This section shows how the pressure needed for a mean nearest-neighbour distance of 2.003 Å in LaSc2AlO6 (R3) can be found by calculation. We accept a deviation of 0.002 Å and use PBE in VASP 6.6.1. In the present case, a calculation can be run at 0, 3, 6, 9 and 12 GPa only.

At 0 GPa, the calculated value is 2.032 Å. The value so far is too high. We know that pressure usually brings the atoms closer together, so the next setting to try is 6 GPa. It gives 2.011 Å. A straight line through the last two results reaches the target at about 8.3 GPa. The nearest available setting is 9 GPa, which gives 2.002 Å. Since this value is close enough to the target of 2.003 Å, the search is complete. It took three runs.